### Finding the thickness of a film with (11-20) faces that gives HfSiC2 (P3m1) a chosen minimum direct gap

For HfSiC2 (P3m1), we search for the thickness of a film with (11-20) faces at which the minimum direct gap equals 1.25 eV within 0.04 eV. All runs use PBEsol in GPAW with local orbitals. A relaxation with LDA provides the crystal structures used here. Only 5, 6.7, 8.3 and 10 Å are available as settings for the runs.

At 5 Å, the first calculation yields 0.60 eV. We start at the end of the available settings, and the value comes out too low. The remaining settings all lie on one side, so we take 6.7 Å next and find 1.23 eV. This matches the target 1.25 eV within the tolerance, so no further run is needed. The search uses two runs.